We search 13 films that contain indium for one with a surface energy of 0.928 J/m², within 0.020 J/m². Each candidate is calculated separately with LDA in CP2K. We already have the mean nearest-neighbour distance of every candidate from earlier calculations. The table shows them.

```
candidate,crystal structure,film,mean nearest-neighbour distance (Å)
GaInSb2(11-20),P3m1,8.9 Å,2.656
InAgSe2(11-20),P3m1,8.6 Å,2.544
AlIn2P3(010),Cc,7.0 Å,2.384
GaInSeS(100),Pmn2_1,3.9 Å,2.448
In3SbAsP(100),Imm2,4.3 Å,2.558
In2SbAs(110),I-42d,11.2 Å,2.657
Al3InBAs5(11-20),R3m,5.9 Å,2.305
GaInP2(11-20),R3m,6.0 Å,2.304
ScInN2(001),I4_1/amd,9.1 Å,2.191
Al2In(11-20),CdI2 type,4.5 Å,2.886
AlIn2SbP2(010),Imm2,4.3 Å,2.447
GaIn2As3(100),Imm2,8.4 Å,2.489
GaIn2P3(010),Imm2,18.2 Å,2.407
```

We use a trend from earlier results for films that contain indium: where the mean nearest-neighbour distance is larger, the surface energy is mostly lower. We start with In2SbAs(110), which gives 0.583 J/m². Too low. Next is GaIn2P3(010), whose mean nearest-neighbour distance is smaller, at 2.407 Å. The result is 0.836 J/m². A line through the last two points suggests a mean nearest-neighbour distance of roughly 2.316 Å. Among those left, Al3InBAs5(11-20) is closest at 2.305 Å and gives 0.658 J/m². Against the rule of thumb, Al3InBAs5(11-20) moves away from the target. The mean nearest-neighbour distance is not all that matters. Since the result is too low, the next candidate has a smaller mean nearest-neighbour distance: ScInN2(001), at 2.191 Å, giving 1.233 J/m². From the last two results, a straight line gives about 2.251 Å for the mean nearest-neighbour distance. We take GaInP2(11-20) (2.304 Å) and get 0.927 J/m². This crystal fits, and the search is done after five runs.